Which share of Al replaced by Ga gives MgAl2O4 (spinel) a Young's modulus of 264.57 GPa, within 3.00 GPa? Runs with r2SCAN in VASP are used to find it. Runs are available only at 0, 25, 50, 75 and 100 %.

Run one is at 75 % and gives 234.89 GPa.

The value falls short of the target. With only one run the direction is unclear. At 25 %, the second run gives 262.54 GPa. This is within the tolerance of the target, so the search stops.